The aim is to find, among 16 crystals that contain tin, a crystal whose maximum zone-centre phonon frequency without LO shift is 697.1 cm⁻¹ within 30.0 cm⁻¹. Each candidate is calculated in turn with PET-MAD-S 1.6 in UPET.

The table below gives the volume per atom of each candidate. All values come from earlier calculations.

| candidate | structure | volume per atom (Å³) |
|---|---|---|
| KSn2AsBr2 | P-6m2 | 31.007 |
| K2SnAs2 | Ibam | 34.103 |
| Zr3Ge4Sn | P3m1 | 26.849 |
| ZrVSnC | Pmm2 | 19.025 |
| Cu2AuSn | F-43m | 15.900 |
| TiPdSn | half-Heusler | 19.627 |
| LaIn2Sn | P4/mmm | 26.659 |
| CsRbSnF6 | P3m1 | 18.048 |
| Si4SnC5 | P3m1 | 11.475 |
| InAuPdSn | P3m1 | 21.218 |
| Si5Ge8Sn3 | Pmm2 | 23.981 |
| Ti2GeSnC2 | P3m1 | 16.731 |
| K2SnI6 | Fm-3m | 42.594 |
| Ba3Zr3Sn2C2 | P-4m2 | 25.935 |
| Sn5C3 | P-43m | 20.183 |
| SiGe2SnO8 | Immm | 9.649 |

Earlier results are available for crystals that contain tin. They show that the maximum zone-centre phonon frequency without LO shift mostly falls as the volume per atom rises, so a larger volume per atom points to a lower maximum zone-centre phonon frequency without LO shift. This guides the selection.

Candidate 1 is Zr3Ge4Sn. Its maximum zone-centre phonon frequency without LO shift is 267.1 cm⁻¹. Since the value is too low, Si4SnC5 is taken next for its smaller volume per atom of 11.475 Å³. The result is 935.3 cm⁻¹. A linear estimate from the last two results places the target near a volume per atom of 16.956 Å³. The closest remaining candidate is Ti2GeSnC2, at 16.731 Å³, which gives 702.2 cm⁻¹. The result agrees with the target of 697.1 cm⁻¹ within the tolerance. This crystal is the one looked for.